This search looks for the biaxial strain in the (001) plane that gives NaLi2CuO2 (I4mm) an in-plane stress of 1.30 GPa, within 0.30 GPa. Each run is a calculation with SevenNet-l3i5 in SevenNet. Runs were possible at a fixed set of values, namely -3, -1.5, +1.5 and +3 %.

The first run, at −1.5 %, gives −1.45 GPa. So far the value is too low. Physics tells us that more stretching needs more tensile stress. That points the search toward +3 %. The run there gives 2.53 GPa. Drawing a straight line through the last two results points to about +1.6 %. The closest setting we can use is +1.5 %. It gives 1.33 GPa. This result is close enough to the target of 1.30 GPa. The search is over after three runs.